The question to be answered is which of 11 crystals that contain mercury has a maximum zone-centre phonon frequency without LO shift of 359.8 cm⁻¹, within 8.0 cm⁻¹. The maximum zone-centre phonon frequency without LO shift is calculated for one candidate at a time with PET-OMat-S in UPET.

The table below lists the mean nearest-neighbour distance of the candidates, taken from earlier calculations.

```
candidate     structure  mean nearest-neighbour distance (Å)
HgPbBi2          P4/mmm                                3.382
Hg2TeS             P3m1                                2.669
Mg4Hg4Se3S5         R3m                                2.544
CaLa4HgSe8          I-4                                2.965
MgHgS2             P3m1                                2.505
MgAg2HgAs2S6         P1                                2.374
CdHgSeS             R3m                                2.607
MnNi2Hg         Heusler                                2.628
Hg8Te3SeS4         P3m1                                2.655
Hg2Pd            P4/mmm                                2.842
Be2HgTe2S          P3m1                                2.363
```

Earlier results for crystals that contain mercury show a tendency for a larger mean nearest-neighbour distance to go with a lower maximum zone-centre phonon frequency without LO shift, and this tendency guides the search. A first calculation is made for CaLa4HgSe8, giving 180.9 cm⁻¹. Since the result falls short of the target, the next candidate should have a smaller mean nearest-neighbour distance. CdHgSeS is chosen (2.607 Å), and 240.2 cm⁻¹ is obtained. The value lies below the target. A candidate with a smaller mean nearest-neighbour distance is therefore needed, and Be2HgTe2S, with 2.363 Å, is calculated, giving 572.5 cm⁻¹. A straight line through the last two results puts the target at a mean nearest-neighbour distance of about 2.519 Å. Of the remaining candidates, MgHgS2 comes nearest (2.505 Å), and it gives 313.4 cm⁻¹. As the result is too low, MgAg2HgAs2S6 is taken next, its mean nearest-neighbour distance of 2.374 Å being smaller. The calculation gives 360.6 cm⁻¹. This crystal meets the target within the tolerance, and no further candidates are examined after five runs.